### Screening crystals that contain vanadium by elastic constant C33

Calculations with PET-MAD-S 1.6 in UPET, made for one candidate at a time, are to find which of 13 crystals that contain vanadium has an elastic constant C33 of 293.07 GPa, within 20.00 GPa.

Previous calculations provide the volume per atom for all candidates.

\begin{tabular}{lrr}
\hline
candidate & structure & volume per atom (Å³) \\
\hline
ScV2IN2 & P-6m2 & 14.06 \\
Ti2VAlO8 & I-4 & 9.38 \\
TaVAl6 & P4/mmm & 15.02 \\
Hf2Nb2VC5 & R3m & 11.27 \\
Ta3VS10 & P-4 & 22.99 \\
Ti2Ta2VC5 & R-3m & 10.31 \\
Ti2VC2N & I4mm & 9.60 \\
VAu3 & P4/mmm & 16.60 \\
Ta2Nb3VN6 & P3m1 & 10.50 \\
NbVC2 & P4/mmm & 10.30 \\
VGaPb2O6 & P4/mmm & 11.71 \\
VRuGe & P-6m2 & 13.95 \\
VGe2B & R3m & 13.93 \\
\hline
\end{tabular}

Previous results for crystals that contain vanadium show volume per atom and elastic constant C33 mostly moving in opposite directions, those with a larger volume per atom having a lower elastic constant C33. This guides the selection.

The first candidate is Hf2Nb2VC5, whose elastic constant C33 comes out as 451.42 GPa. This is too high, so a crystal with a larger volume per atom comes next: VRuGe, with a volume per atom of 13.95 Å³. It gives 367.69 GPa. A straight line through the last two results suggests a volume per atom near 16.34 Å³. VAu3, at 16.60 Å³, is the nearest remaining candidate and yields 151.69 GPa. By a linear estimate, a volume per atom of about 14.87 Å³ should meet the target. Among the remaining crystals, TaVAl6 lies nearest with 15.02 Å³. Its result is 280.86 GPa. The value matches 293.07 GPa within the tolerance, so this is the crystal sought.